At which share of Zr replaced by Hf does the mean nearest-neighbour distance of Zr3Si3N8 (R3) come to 1.8093 Å, within 0.0006 Å? This is determined below with PET-OMAD-S in UPET. The settings considered here are restricted to 0, 33.3, 66.7 and 100 %.

The first run, at 33.3 %, yields 1.8083 Å.

As the value lies below the target and one run alone does not indicate the trend, 66.7 % is tried next, giving 1.8013 Å.

The direction of the previous step was incorrect. At 0 %, on the other side, 1.8112 Å is obtained.

The results for 0 % and 33.3 % lie on either side of 1.8093 Å, and no other settings are available between them. Since both miss the tolerance, the search is concluded without success. The closer result, 1.8083 Å, belongs to 33.3 %, and a linear estimate places the target near 22 %.